# Finding the biaxial strain in its plane that gives HfPt3Se8 (single layer) a chosen mean nearest-neighbour distance

At which biaxial strain in its plane does the mean nearest-neighbour distance of HfPt3Se8 (single layer) come to 2.5560 Å, within 0.0007 Å? The following runs with PBE in CP2K 2026.2 settle this. The available settings are 0, +0.8, +1.6 and +2.4 %. Calculations at any other setting cannot be requested.

We start at +2.4 % and obtain 2.5705 Å.
The current value is too high. Since stretching a crystal usually moves its atoms apart, the next setting has to lie on the side that corrects this, which is +1.6 %. It gives 2.5657 Å.
A linear estimate based on the last two runs points to about −0.02 %. At 0 %, the closest setting available, we obtain 2.5564 Å.
This meets the target within the tolerance, and the search is complete after three runs.